Using the unnamed code with PBEsol, a series of runs for PbSe2 (I4/mcm) was made to locate the share of Se replaced by S that gives a volume per atom of 24.08 Å³ to within 0.20 Å³. Runs are restricted to 0, 25, 50, 75 and 100 %.

At 100 %, the initial value is 22.92 Å³. Here the opening run sat at a limit of the range and came out too low. The search therefore turns to the remaining side, where 75 % gives 23.75 Å³.

The last step went in the right direction but not far enough, so the next run is at 50 %, which gives 24.55 Å³. The settings 50 % and 75 % are neighbours among those available, and the target of 24.08 Å³ lies between their results. Neither result is within the tolerance, however. The closer of the two is 75 %, with 23.75 Å³, and a straight line between the two results reaches 24.08 Å³ at about 65 %.

Below, the complete set of runs described in this section is given in the sequence in which they were made.

| share replaced (%) | volume per atom (Å³) |
|---|---|
| 100 | 22.92 |
| 75 | 23.75 |
| 50 | 24.55 |